Among 8 crystals that contain germanium, I look for a band gap of 2.108 eV within 0.100 eV. Each candidate is calculated in turn with mBJ in VASP. All structures were relaxed with LDA prior to the calculations reported here. For guidance, the table below gives the known mean atomic mass of each candidate.

| candidate | structure | mean atomic mass (u) |
|---|---|---|
| Si2GeN4 | P2_1/m | 26.4 |
| GeSn2N4 | P2_1/m | 52.3 |
| Si2GeN4 | P1 | 26.4 |
| ZrTiGe2O6 | I4mm | 38.0 |
| Zr2TiGeO8 | Pmm2 | 35.9 |
| HfGeSn2N4 | Cm | 68.1 |
| SiGeSe2S2 | P1 | 53.8 |
| Zn2GeSnO6 | R3 | 41.8 |

Among crystals that contain germanium, a higher mean atomic mass has mostly gone with a smaller band gap in earlier results, and I rely on this to choose among the candidates. I begin with ZrTiGe2O6 and find a band gap of 2.304 eV. Too high. A crystal with a higher mean atomic mass comes next, namely Zn2GeSnO6 at 41.8 u, which gives 3.817 eV. Against expectation, Zn2GeSnO6 moves the result away from the target. The mean atomic mass clearly does not tell the whole story. Since the value is too high, the next candidate should have a higher mean atomic mass. I take SiGeSe2S2 (53.8 u), which yields 2.096 eV. This crystal is the one sought, as its value is close enough to 2.108 eV to meet the tolerance.